Band gap of Al4PN3 (Pm) as a function of share of Al replaced by Ga

We want the share of Al replaced by Ga that brings the band gap of Al4PN3 (Pm) to 0.449 eV. A deviation of up to 0.050 eV is accepted. The runs use HSE06, in PySCF. The structures were relaxed beforehand with r2SCAN. Only a fixed set of settings is allowed: 0, 25, 50 and 75 %.

Run one, at 50 %, returns 0.829 eV. The value is above the target. To find out which way to move, we add a run at 25 %. This gives 1.336 eV. A straight line through the last two runs reaches the target at about 69 %. The nearest setting available is 75 %. It gives 0.479 eV. This meets the target of 0.449 eV. We stop here.